A search through crystals that contain germanium for a specific effective electron mass

Out of 11 crystals that contain germanium, the goal is one with an effective electron mass of 0.70 mₑ, within 0.02 mₑ. Candidates are calculated one after another with mBJ in VASP. Before these calculations, the structures had been relaxed with a different method, PBEsol.

From earlier calculations we already know the minimum direct gap of each candidate:

```
candidate           minimum direct gap (eV)
Mg2SiGeO6 (R3)                         6.76
HfSiGe2O8 (C2)                         7.22
Si2GeSnO8 (Immm)                       4.12
TaAlGe2O6 (Fm-3m)                      2.89
HfSiGeSnO8 (I-4m2)                     4.62
MgGeN2 (R-3m)                          4.18
HfTiGe2O6 (I4mm)                       3.22
Ge3N4 (P31c)                           3.76
Si2GeSnO8 (Pm)                         4.00
Ge2SiN4 (P2_1/m)                       4.33
Zn2SiGeN4 (Pc)                         3.95
```

Looking at earlier results for crystals that contain germanium, the ones with a larger minimum direct gap mostly show a larger effective electron mass, so the minimum direct gap serves as a guide in the choice. The calculation for HfSiGeSnO8, the first candidate, gives 0.49 mₑ. The result is below the target, so I moved to a crystal with a larger minimum direct gap, namely Mg2SiGeO6 (6.76 eV). That gives 0.49 mₑ. That is too low, so the next candidate should have a larger minimum direct gap: HfSiGe2O8, with 7.22 eV. It gives 0.85 mₑ. Here is where things stand after three runs: no match. The rule we searched by, together with what the runs gave, puts the minimum direct gap of the wanted crystal somewhere from 6.76 eV to 7.22 eV. None of the remaining untried candidates sits in that range. Of everything computed, HfSiGe2O8 came nearest, with 0.85 mₑ.